# Matching a target surface energy across films with (10-10) faces

We search 13 films with (10-10) faces for a surface energy of 0.428 J/m² within 0.050 J/m², calculating each candidate separately with PET-OMat-S+D3(BJ) in UPET.

From earlier calculations, the mean nearest-neighbour distance of every candidate is known:

| candidate | crystal structure | film | mean nearest-neighbour distance (Å) |
|---|---|---|---|
| AlAs(10-10) | wurtzite | 10.4 Å | 2.424 |
| AlInSe3(10-10) | R32 | 5.9 Å | 2.422 |
| InN(10-10) | wurtzite | 12.4 Å | 2.127 |
| CdSe(10-10) | wurtzite | 14.9 Å | 2.622 |
| NaLaTe2(10-10) | R-3m | 4.0 Å | 3.015 |
| CdHgS2(10-10) | P6_3mc | 3.6 Å | 2.473 |
| Sc2Al3InN6(10-10) | P31m | 14.8 Å | 1.924 |
| Ga3As2P(10-10) | P6_3mc | 10.2 Å | 2.392 |
| Sc2InN3(10-10) | P-3m1 | 11.1 Å | 2.131 |
| LiMgP(10-10) | P-62m | 5.7 Å | 2.451 |
| BaNaBi(10-10) | P-62m | 14.8 Å | 3.353 |
| Mg2Zn3SnSe3S3(10-10) | P31m | 18.1 Å | 2.422 |
| BaLiBi(10-10) | P-62m | 7.3 Å | 3.179 |

Earlier results for films with (10-10) faces show that those with a larger mean nearest-neighbour distance mostly have a lower surface energy. This guides the choice among the candidates.

The search begins with Sc2Al3InN6(10-10), which gives 1.655 J/m². The result exceeds the target. We pick CdSe(10-10), with a larger mean nearest-neighbour distance of 2.622 Å, and obtain 0.409 J/m². This crystal meets the target, and the search ends.